We searched 10 crystals of space group Cm that contain phosphorus for a crystal whose transverse speed of sound equals 4.3 km/s to within 0.1 km/s, calculating one candidate at a time with PET-OMat-S in UPET. Earlier calculations had given the mean nearest-neighbour distance of every candidate. These values are collected in the following table.

| candidate | mean nearest-neighbour distance (Å) |
|---|---|
| Al5SbAs3P | 2.466 |
| In3SbAsP | 2.656 |
| AlIn5As3P3 | 2.558 |
| TaVP2O10 | 1.580 |
| Ta3Nb3AsP5 | 2.546 |
| Al3GaB2AsP5 | 2.162 |
| W2PN3 | 1.740 |
| Al4Ga4As3P5 | 2.404 |
| AlB3As2P2 | 2.072 |
| Al3Ga3As4P2 | 2.427 |

Candidates were selected using the trend found earlier for crystals of space group Cm that contain phosphorus: a larger mean nearest-neighbour distance mostly came with a lower transverse speed of sound.

Starting with AlB3As2P2, we obtained 4.6 km/s. The value was above the target. A crystal with a larger mean nearest-neighbour distance, Al3GaB2AsP5 at 2.162 Å, was calculated next and yielded 4.3 km/s. This matched the target of 4.3 km/s within the tolerance, so this crystal was the one being looked for.